The question is which biaxial strain in its plane gives WMoO6 (single layer) a minimum direct gap of 2.510 eV, to within 0.020 eV. I answered it with LDA+SOC calculations in GPAW. Relaxation was done separately, with HSE06. Runs are only available at -0.8, 0, +0.8 and +1.6 %.

At 0 % the result is 2.395 eV.

That is too low, and one run doesn't tell which way to go, so I tried +1.6 %: 2.613 eV.

A straight line through the last two runs reaches the target at about +0.84 %. The nearest available setting is +0.8 %, which gives 2.502 eV.

That meets the target of 2.510 eV within the tolerance, so no further runs are needed.